The task is to find the biaxial strain in the (010) plane for which the volume per atom of Ni3Mo (Pmmn) equals 11.388 Å³, allowing 0.030 Å³. Runs are done with r2SCAN in the unnamed code. Calculations are limited to the settings -2.4, -1.2, 0, +1.2 and +2.4 %.

Starting at 0 % gives 11.541 Å³.
The result is too high, and stretching a crystal usually gives it more volume. Moved to −1.2 % accordingly, which gives 11.375 Å³.
This is close enough to 11.388 Å³, so the search ends here, after two runs.